Adjustment of share of Se replaced by Te to reach a chosen volume per atom for ZrHf2Se5S (Cm)

This section determines the share of Se replaced by Te at which the volume per atom of ZrHf2Se5S (Cm) reaches 27.324 Å³, within 0.200 Å³. The answer is obtained from rev-vdW-DF2 calculations in VASP 6.6.1. The available runs are restricted to the settings 0, 20, 60, 80 and 100 %.

Starting at 0 %, the calculation returns 24.523 Å³.

Because the initial run was made at the extreme setting and its value was too low, the search could continue in one direction only. At 60 % the value is 27.261 Å³. The result agrees with the target of 27.324 Å³ within the tolerance, so no further run is needed.